## Films with (11-20) faces screened for a target ionisation energy

A crystal with an ionisation energy of 5.131 eV (tolerance 0.040 eV) is sought among 11 films with (11-20) faces. Each candidate is calculated in turn, using LDA in CP2K 2026.2. Prior to these calculations, all structures had been relaxed with PBEsol.

For reference, the band gap of each candidate, known from previous calculations, is tabulated here.

```
candidate           crystal structure                    film  band gap (eV)
AlGa4P2N3(11-20)                  R3m                   6.8 Å          1.249
YAlN2(11-20)                     R-3m                   9.6 Å          1.318
AlN(11-20)                   wurtzite                   7.8 Å          2.830
Ga4InAs5(11-20)                   R3m                   4.1 Å          1.492
Hg5Ge3Sn2S5(11-20)                  –  9 Å, Sn at the surface          0.490
AlIn2Sb2P(11-20)                 P3m1                   4.4 Å          1.443
MgCd2AsP(11-20)                  P3m1                   4.2 Å          0.917
Ga3AlAs4(11-20)                   R3m                   6.0 Å          0.179
Zn4CdSe5(11-20)                   R3m                   6.1 Å          1.767
AlAgO2(11-20)                    R-3m                   4.3 Å          1.449
Ga2AsN(11-20)                    P3m1                   9.0 Å          0.197
```

For films with (11-20) faces, a larger band gap has mostly been found together with a higher ionisation energy in earlier results. The next candidate was selected on this basis.

Starting with Ga2AsN(11-20), an ionisation energy of 4.811 eV is obtained.

Below target, hence a candidate with a larger band gap: Hg5Ge3Sn2S5(11-20) (band gap 0.490 eV) gives 4.789 eV.

Contrary to expectation, Hg5Ge3Sn2S5(11-20) lies further from the target. So the band gap alone does not decide the outcome, and the search goes on. To raise the value, MgCd2AsP(11-20) is calculated (band gap 0.917 eV, larger): 5.092 eV.

This crystal is the one sought, and the search ends here.